Our goal is a crystal with an elastic constant C13 of 19 GPa, within 4 GPa, among 12 crystals that contain tin. With LDA in GPAW, we calculate one candidate at a time until we find one.

The table below lists the mean nearest-neighbour distance of every candidate, taken from earlier calculations.

| candidate | structure | mean nearest-neighbour distance (Å) |
|---|---|---|
| SnSe2 | CdI2 type | 2.6989 |
| Li2ZnSnS4 | I-42m | 2.3289 |
| Ba2SnS3 | P-3m1 | 3.0302 |
| NaSnAs | P6_3mc | 2.7720 |
| Si3Sn | R-3m | 2.4176 |
| Mg2SiSnN4 | I-4 | 1.8712 |
| Sn2SeS | P4/mmm | 2.8947 |
| Si2Ge3Sn | I-4m2 | 2.4356 |
| Mg2SnS3 | P-3m1 | 2.6307 |
| Cd2SnS3 | P-3m1 | 2.7051 |
| SiSn3O8 | R-3 | 1.8902 |
| Si5Sn | P3m1 | 2.3698 |

We can guide the search with a trend seen in earlier results for crystals that contain tin: where the mean nearest-neighbour distance is larger, the elastic constant C13 is mostly lower.

1. We start with Si3Sn, whose elastic constant C13 comes out as 40 GPa.
2. The result lies above the target. Following the rule of thumb, we pick a crystal whose mean nearest-neighbour distance is larger, namely SnSe2 (2.6989 Å), and obtain 22 GPa.

With this result the search is over, because this crystal is the one being sought.